Using r2SCAN+D3(BJ) in VASP, we calculate the density of 11 crystals of two elements one by one until we find a value within 0.20 g/cm³ of 6.59 g/cm³. We already have the mean atomic mass for all candidates, as listed here.

```
candidate   structure  mean atomic mass (u)
MoN              C2/m                  55.0
BiS2             C2/m                  91.0
SiF4             C2/c                  20.8
GdP         rock salt                  94.1
RuSe4            C2/m                  83.4
CuO2             R-3m                  31.8
AsCl3      P2_12_12_1                  45.3
PBr3             P6_3                  67.7
BN           wurtzite                  12.4
Se2C           rutile                  56.7
CuO2             Cmcm                  31.8
```

In earlier results for crystals of two elements, candidates with a higher mean atomic mass mostly showed a higher density. That trend guides the selection here.

Run 1: PBr3, giving 3.37 g/cm³. Since the value is too low, the next choice is GdP, whose mean atomic mass of 94.1 u is higher. It yields 6.72 g/cm³. This crystal falls within the tolerance of the target, so the search ends with it.